The elastic constant C44 as a selection criterion for crystals with the antifluorite structure

Which of 9 crystals with the antifluorite structure has an elastic constant C44 of 64.19 GPa, within 2.00 GPa? The elastic constant C44 is calculated for one candidate at a time with MACE-MPA-0 in MACE.

For each candidate, the table lists the mean nearest-neighbour distance obtained in earlier calculations.

| candidate | mean nearest-neighbour distance (Å) |
|---|---|
| Al2Pt | 2.57 |
| Li2Te | 2.82 |
| Li2Se | 2.62 |
| Ti2Pt | 2.65 |
| Pd2Si | 2.48 |
| Li2S | 2.48 |
| Rh2As | 2.47 |
| Li2O | 2.02 |
| Co2P | 2.23 |

A guide for the search comes from earlier results for crystals with the antifluorite structure. Within this group, a larger mean nearest-neighbour distance mostly goes with a lower elastic constant C44.

The first run is for Li2Se and gives 29.65 GPa. The result lies below the target, which points to a smaller mean nearest-neighbour distance. The next candidate is Co2P, with 2.23 Å, and it gives 84.08 GPa. The result lies above the target, which points to a larger mean nearest-neighbour distance. The next candidate is Rh2As, with 2.47 Å, and it gives 65.34 GPa. This crystal is the one that was looked for, so the search ends here.